In this exercise, the pressure is varied until the Young's modulus of Pt3Sn (Cu3Au type) lies within 2.00 GPa of 234.66 GPa. The Young's modulus is calculated with PBEsol in VASP. You may choose from 0, 3, 6, 9 and 12 GPa, and no other settings are possible.

A first calculation at 0 GPa yields 188.95 GPa.

Since the starting setting was an extreme one and its result came out too low, the search can only move in one direction. Trying 3 GPa gives 201.00 GPa.

Taking a straight line through the last two points, the target falls at about 11.4 GPa. Running at the nearest setting, 12 GPa, gives 235.52 GPa.

The target of 234.66 GPa is now met within the tolerance, and the search is complete.